The question is simple to state: what biaxial strain in the (0001) plane gives Al2GaN3 (P3m1) a density of 4.375 g/cm³, to within 0.010 g/cm³? Calculations with PET-MAD-S 1.6+D3(BJ) in UPET 0.3.1 provide the answer. For this question, I am limited to -3, -2, -1 and 0 %.

A run at -2 % comes first, and it yields 4.445 g/cm³.

My result is too high at this point. Since stretching a crystal usually lowers its density, the next setting should be 0 %. It gives 4.313 g/cm³.

A linear estimate based on the last two runs gives about -0.9 %. Since -1 % is the nearest setting available, I run it and find 4.377 g/cm³.

With this I have reached 4.375 g/cm³ within the tolerance, after three runs in all.